Out of 12 crystals of three elements, which one has an electronic permittivity of 4.5 within 0.1? Candidates are calculated one at a time with r2SCAN in the unnamed plane-wave code to answer this. These calculations start from structures that had already been relaxed with PBE.

The table below lists the band gap for each candidate, taken from earlier calculations.

| candidate | structure | band gap (eV) |
|---|---|---|
| ZrSi5N8 | I-4 | 3.79 |
| K4ZnP2 | R-3m | 1.27 |
| YGa5N6 | P3m1 | 1.89 |
| GaAlN2 | P3m1 | 2.88 |
| LiAgF2 | R-3m | 2.21 |
| Ge2SiN4 | R3m | 2.36 |
| Zr3Si3N8 | Imm2 | 1.35 |
| Si3Ge3N8 | P-6 | 3.48 |
| Ga2CdS4 | I-4 | 2.57 |
| Hf3Ge3N8 | R3 | 1.48 |
| KAlF4 | I-4m2 | 7.24 |
| Ga2CdSe4 | I-4 | 1.80 |

In earlier results for crystals of three elements, those with a larger band gap have mostly had a lower electronic permittivity, and this guides the choice here.

The first candidate is Ga2CdS4, and its electronic permittivity comes out at 5.4.

That is too high, so the next candidate should have a band gap that is larger: Si3Ge3N8, with 3.48 eV. It gives 4.4.

This is the crystal we were looking for, so the search stops here.